Searching crystals of space group Pc that contain oxygen for a target transverse speed of sound

Which of 8 crystals of space group Pc that contain oxygen had a transverse speed of sound of 3.457 km/s, within 0.040 km/s? To find out, we calculated the transverse speed of sound of one candidate at a time, using PET-OMat-S in UPET.

Before starting, we collected the volume per atom of every candidate from earlier calculations, as shown in the following table.

| candidate | volume per atom (Å³) |
|---|---|
| HfNbO4 | 11.535 |
| HfWN2O2 | 11.148 |
| TiVO4 | 10.542 |
| HfWO4 | 11.891 |
| ZrVO4 | 11.087 |
| HfVO4 | 10.912 |
| TiNbO4 | 11.570 |
| ZrWO4 | 11.828 |

Our choice was guided by earlier results for crystals of space group Pc that contain oxygen. In those, a larger volume per atom had mostly come with a lower transverse speed of sound.

Our first calculation was for ZrVO4, which gave 4.028 km/s.

Too high. We moved to a crystal with a larger volume per atom and chose TiNbO4, at 11.570 Å³. Its result was 4.241 km/s.

With TiNbO4 the value went the wrong way, even though the rule of thumb said otherwise. The volume per atom was clearly not the only factor. We kept searching. We were above the target. Following the rule of thumb, we tried HfWO4, whose volume per atom of 11.891 Å³ is larger. The result was 2.922 km/s.

Using a linear estimate from the last two results, we expected the target at a volume per atom of about 11.761 Å³. Among the remaining candidates, ZrWO4 was nearest, at 11.828 Å³. It gave 3.466 km/s.

This crystal met the target of 3.457 km/s within the tolerance, so we stopped.